Among 13 crystals that contain lanthanum, we search for one whose formation energy is −0.91 eV/atom within 0.10 eV/atom. The candidates are calculated one by one with r2SCAN, using the unnamed plane-wave code.

The table below lists the mean atomic mass of each candidate, which is already known.

<table>
<tr><th>candidate</th><th>mean atomic mass (u)</th></tr>
<tr><td>La2AlRuO6 (P4/mmm)</td><td>50.19</td></tr>
<tr><td>LaNi2SiSn (I4mm)</td><td>80.62</td></tr>
<tr><td>La3In (Cu3Au type)</td><td>132.89</td></tr>
<tr><td>La2Zn17 (R-3m)</td><td>73.12</td></tr>
<tr><td>CaLaSn (P6_3/mmc)</td><td>99.23</td></tr>
<tr><td>LaMnO3 (R-3c)</td><td>48.37</td></tr>
<tr><td>LaAl2RuO6 (R32)</td><td>38.99</td></tr>
<tr><td>La2YAlO6 (P4/mmm)</td><td>48.97</td></tr>
<tr><td>La2InFeO6 (R-3)</td><td>54.45</td></tr>
<tr><td>LaNbO4 (C2/c)</td><td>49.30</td></tr>
<tr><td>LaRhSi (P2_13)</td><td>89.97</td></tr>
<tr><td>La2SiGe (Amm2)</td><td>94.63</td></tr>
<tr><td>LaGa2BiO6 (P-3m1)</td><td>58.33</td></tr>
</table>

For crystals that contain lanthanum, earlier calculations show that the formation energy is mostly higher where the mean atomic mass is higher. We made use of this trend when choosing candidates.

The first candidate is LaRhSi, and its formation energy comes out as −1.06 eV/atom. The result is below the target. We therefore pick La2SiGe, whose mean atomic mass is higher at 94.63 u, and obtain −0.85 eV/atom. This is the crystal we were looking for, so the search ends here.